This search asks at which strain along [001] under uniaxial stress the density of W3MoSi5Ge3 (Cm) reaches 9.82 g/cm³, within 0.01 g/cm³. PBE calculations in GPAW 26.7.0 answer it. Runs exist only at the following settings: -1.6, -0.8, 0, +0.8 and +1.6 %.

Starting at 0 %, the calculation gives 9.72 g/cm³.

Because the value is too low and stretching a crystal usually lowers its density, the search chooses -1.6 % next. That run returns 9.83 g/cm³.

This lies within the tolerance, so the search stops.

Interpolated between the runs, exactly 9.82 g/cm³ corresponds to about -1.455 %.